Which biaxial strain in the (001) plane gives TaNbN2 (Imm2) the required mean nearest-neighbour distance

The task is to find the biaxial strain in the (001) plane at which the mean nearest-neighbour distance of TaNbN2 (Imm2) reaches 2.221 Å, within 0.001 Å. PET-MAD-S 1.6 calculations in UPET 0.3.1 provide the answer. The available runs cover 0, +0.8, +1.6 and +2.4 % and no settings in between.

A first calculation at 0 % returns 2.217 Å.

The current result is too low, and stretching a crystal usually moves its atoms apart. The search therefore tries +1.6 % next and obtains 2.230 Å.

The linear estimate from the last two runs puts the target near +0.49 %. We run the closest setting, +0.8 %, and get 2.223 Å.

The search ends without a match. Settings 0 % and +0.8 % are neighbours and bracket the target of 2.221 Å, yet both results fall outside the tolerance. Setting +0.8 % comes closest with 2.223 Å. Linear interpolation between the two places the target at about +0.53 %.

The table below lists every run described above, in the order we made them.

```
strain (%)  mean nearest-neighbour distance (Å)
0                                         2.217
1.6                                       2.230
0.8                                       2.223
```